Exercise: find the pressure for which the mean nearest-neighbour distance of Si5Ge6Pb (P3m1) equals 2.4319 Å to within 0.0008 Å. We use MACE-MPA-0, as implemented in MACE 0.3.16. The calculations are limited to the settings 0, 0.5, 1 and 1.5 GPa.

At 0 GPa, the calculation gives 2.4428 Å. The value so far is too high. We know that pressure usually brings the atoms closer together. This tells us which side to search. The next setting is 0.5 GPa, and it gives 2.4373 Å. A linear estimate from the last two runs gives about 0.99 GPa. The nearest setting we can use is 1 GPa. There the value is 2.4318 Å. The result agrees with the target 2.4319 Å within the tolerance. We stop after three runs.